Among 12 crystals that contain magnesium, we look for a Debye temperature of 172.63 K, within 20.00 K. Calculations with WC in GPAW handle one candidate at a time. Each candidate comes with a known mean atomic mass:

\begin{tabular}{lrr}
\hline
candidate & structure & mean atomic mass (u) \\
\hline
LiMg & CsCl type & 15.62 \\
Mg2Si & antifluorite & 25.56 \\
MgTe & wurtzite & 75.95 \\
Mg2Ge & antifluorite & 40.41 \\
MgTe & zinc blende & 75.95 \\
MgS & zinc blende & 28.18 \\
Mg2Pb & antifluorite & 85.27 \\
Mg2C & antifluorite & 20.21 \\
MgSe & zinc blende & 51.64 \\
Mg2SeS & P-4m2 & 39.91 \\
MgTiO3 & cubic perovskite & 24.03 \\
Mg2Sn & antifluorite & 55.77 \\
\hline
\end{tabular}

Among crystals that contain magnesium, a higher mean atomic mass usually goes with a lower Debye temperature. The search uses this as a guide.

1. The search opens with MgS. Its Debye temperature is 348.35 K.
2. This is above the target. A candidate with a higher mean atomic mass should help, and MgSe has one, at 51.64 u. Its result is 239.24 K.
3. The result is too high. The next pick is MgTe (wurtzite), with a higher mean atomic mass of 75.95 u. It returns 177.13 K.

That result is close enough to the target of 172.63 K. The search ends with this crystal.